## On finding a specified band gap among crystals that contain oxygen

Calculations with PBE+SOC in SIESTA are used to find, among 9 crystals that contain oxygen, one with a band gap of 1.63 eV within 0.20 eV. Each calculation treats a single candidate. Structural relaxation preceded the calculations and was carried out with PBEsol. The following table lists the candidates together with the mean atomic mass of each, already known.

```json
[
  {"candidate": "AlTlO2", "structure": "Fd-3m", "mean atomic mass (u)": 66},
  {"candidate": "InCuO2", "structure": "R-3m", "mean atomic mass (u)": 53},
  {"candidate": "Rb2O", "structure": "antifluorite", "mean atomic mass (u)": 62},
  {"candidate": "Bi2SO2", "structure": "I4/mmm", "mean atomic mass (u)": 96},
  {"candidate": "KAlO2", "structure": "Fd-3m", "mean atomic mass (u)": 25},
  {"candidate": "Si2GeO6", "structure": "C2", "mean atomic mass (u)": 25},
  {"candidate": "Zn2SiSnO6", "structure": "R3", "mean atomic mass (u)": 37},
  {"candidate": "Zr2SiGeO8", "structure": "P3", "mean atomic mass (u)": 34},
  {"candidate": "RbAlO2", "structure": "Fd-3m", "mean atomic mass (u)": 36}
]
```

Within crystals that contain oxygen, those with a higher mean atomic mass have in earlier results mostly shown a smaller band gap. The next candidate is chosen with this in mind. For Bi2SO2, the first candidate, the calculation gives 0.58 eV. Too low a result calls for a lower mean atomic mass. The candidate AlTlO2, at 66 u, gives 1.74 eV. This is the crystal that was looked for, and the search stops here.